Adjustment of share of Te replaced by Se toward a set Grüneisen parameter for MgTe (wurtzite)

The aim was to find the share of Te replaced by Se at which the Grüneisen parameter of MgTe (wurtzite) reached 0.30, within 0.01. Calculations with PBEsol in VASP 6.6.1 were used. Runs were possible only at 0, 25, 50, 75 and 100 %.

A first calculation at 50 % returned 0.32. The value was above the target. With a single run the direction was unknown, so a second run followed at 0 %, giving 0.25.

A linear estimate from the last two runs put the target near 36 %. The run at 25 %, the closest setting available, gave 0.30. This was close enough to 0.30 to end the search. In total it took three runs.